Question: which of 8 films that contain tellurium has an ionisation energy of 4.83 eV, within 0.05 eV? The ionisation energy is calculated with r2SCAN+D3(BJ) in VASP, one candidate at a time. Lattice parameters and atomic positions come from an earlier relaxation with PBE. The candidates and their band gap, taken from earlier calculations:

| candidate | crystal structure | film | band gap (eV) |
|---|---|---|---|
| AgInTe2(100) | P-42_1m | 14.7 Å | 1.122 |
| CdHgTeSe(11-20) | – | 9 Å, Te at the surface | 1.464 |
| MgTe(10-10) | wurtzite | 4.0 Å | 3.433 |
| Ag2Te(001) | P2_1/c | 7.7 Å | 0.728 |
| Al2TeC(11-20) | R3m | 11.0 Å | 0.878 |
| BiSb3Te5Se(010) | Cm | 4.3 Å | 1.732 |
| TeO2(001) | P2_12_12_1 | 17.6 Å | 3.331 |
| Bi2Sb2Te3Se3(010) | Cm | 8.4 Å | 1.323 |

Among films that contain tellurium, a larger band gap mostly goes with a higher ionisation energy, according to earlier results. The choice of the next candidate follows this trend.

Run 1: CdHgTeSe(11-20), ionisation energy 5.63 eV.

Above target, so the next choice is Ag2Te(001), with a smaller band gap of 0.728 eV. It yields 4.63 eV.

By a linear estimate, the target corresponds to a band gap of roughly 0.875 eV. Of those left, Al2TeC(11-20), at 0.878 eV, is the closest and yields 4.73 eV.

The value is below the target. The next candidate, AgInTe2(100), has a larger band gap (1.122 eV) and gives 5.35 eV.

The closest result was that of Al2TeC(11-20), 4.73 eV. By the computed values and the search rule, the wanted band gap lies between 0.878 eV and 1.122 eV. The list of untried candidates contains none in this range, and the search ends here without a match.